Among 10 crystals that contain zirconium, we looked for one with a density of 6.05 g/cm³, within 0.20 g/cm³. The density was calculated with PET-MAD-S 1.6 in UPET 0.3.1, candidate by candidate.

We already had the mean atomic mass of all candidates. Here it is.

<table>
<tr><th>candidate</th><th>mean atomic mass (u)</th></tr>
<tr><td>ZrTaN2 (P-6m2)</td><td>75.05</td></tr>
<tr><td>Zr2Si3Ge5 (R3m)</td><td>62.99</td></tr>
<tr><td>ZrWN (P3m1)</td><td>96.36</td></tr>
<tr><td>ZrTa3Si2 (Pmc2_1)</td><td>115.04</td></tr>
<tr><td>ZrTi2Sn2Pb2 (Fmmm)</td><td>119.83</td></tr>
<tr><td>ZrHf2SnSe8 (P1)</td><td>99.89</td></tr>
<tr><td>ZrHfIn2N4 (Imma)</td><td>69.42</td></tr>
<tr><td>Zr2C (Fd-3m)</td><td>64.82</td></tr>
<tr><td>ZrTaCN (R3m)</td><td>74.55</td></tr>
<tr><td>ZrTi2N3 (P-3m1)</td><td>38.16</td></tr>
</table>

We relied on a trend seen in crystals that contain zirconium. Where the mean atomic mass was higher, the density was mostly higher too. The next candidate was picked on that basis.

1. The first candidate was ZrTaN2. Its density came out as 11.13 g/cm³.
2. That was too high. So a crystal with a lower mean atomic mass came next: ZrTi2N3, with 38.16 u. It gave 6.09 g/cm³.

This was the crystal we were looking for. The search stopped.